Tuning the electron affinity of GaSe (single layer) by strain along a shortest lattice vector under uniaxial stress

To pin down the strain along a shortest lattice vector under uniaxial stress at which GaSe (single layer) had an electron affinity of 3.700 eV, within 0.006 eV, a series of r2SCAN runs was made in VASP. Only a fixed set of settings was available for the simulations: 0, +0.5, +1 and +1.5 %.

At 0 %, the starting point, the result was 3.584 eV. The first run had used the setting at one end of the range, and its value came out too low. That left only settings on one side, so the next run used +1 %, which gave 3.662 eV. Fitting a straight line to the last two runs gave an estimate of about +1.49 %. The closest available setting was +1.5 %, and it yielded 3.702 eV. This result fell within the tolerance, so no further runs were needed. In all, the search took three runs.

The table that follows records all the runs in the order they took place.

| strain (%) | electron affinity (eV) |
|---|---|
| 0 | 3.584 |
| 1 | 3.662 |
| 1.5 | 3.702 |